**Crystals that contain magnesium: selection by band gap**

Among 8 crystals that contain magnesium, one is sought whose band gap equals 2.4 eV within 0.2 eV. Each candidate is calculated in turn with G0W0@HSE06 in VASP. Structural relaxation was done separately, with PBEsol, before the properties were calculated.

The table lists each candidate together with its mean atomic mass, which is already known.

```
candidate          mean atomic mass (u)
MgAlGaO4 (Imma)                    26.4
MgZn3Ge2O8 (R-3m)                  35.3
MgGeAs2 (I-42d)                    61.7
Mg3ZnGe2O8 (R-3m)                  29.4
Mg2ZnPbTe4 (Cm)                   103.9
Mg3ZnTe4 (Cm)                      81.1
Mg2GeO4 (spinel)                   26.5
MgZnCd2Te4 (Cm)                   103.1
```

In earlier results for crystals that contain magnesium, those with a higher mean atomic mass mostly had a smaller band gap. The search relies on this trend when choosing candidates.

The search begins with Mg3ZnTe4, and the calculation gives 3.2 eV.

This is too high, so the next candidate should have a higher mean atomic mass: MgZnCd2Te4, with 103.1 u. It gives 2.4 eV.

This is close enough to the target of 2.4 eV, and the search among the crystals ends here.